Target: a maximum zone-centre phonon frequency without LO shift of 329 cm⁻¹, within 10 cm⁻¹. The candidates are 8 crystals that contain calcium. Their maximum zone-centre phonon frequency without LO shift is calculated one by one with r2SCAN+D4 in the unnamed plane-wave code.

The mean nearest-neighbour distance of every candidate is known from earlier calculations. It is listed below.

```
candidate  structure  mean nearest-neighbour distance (Å)
Ca2CdO3        P-3m1                                2.366
SrCa2O3         Immm                                2.326
Ca2ZnO3        P-3m1                                2.278
Ca2SiO4       I4/mmm                                1.936
CaCl2           Pnnm                                2.734
CaF2            Pnnm                                2.242
CaBr2           Pnnm                                2.887
Ca2MgO3        P-3m1                                2.279
```

The candidates are crystals that contain calcium. For such crystals that contain calcium, earlier results link a larger mean nearest-neighbour distance with a lower maximum zone-centre phonon frequency without LO shift in most cases. The choice relies on this link.

The opening candidate is Ca2SiO4, with a result of 752 cm⁻¹. This lies above the target. The search moves to a larger mean nearest-neighbour distance. The candidate is CaCl2 (2.734 Å), and it gives 254 cm⁻¹. The result is too low. Next comes Ca2CdO3, with a smaller mean nearest-neighbour distance of 2.366 Å. Its value is 510 cm⁻¹. After three runs, the search stops. The wanted crystal should have a mean nearest-neighbour distance from 2.366 Å to 2.734 Å. That follows from the results and the rule used so far. No candidate left to try lies in this interval. The closest result is that of CaCl2, with 254 cm⁻¹.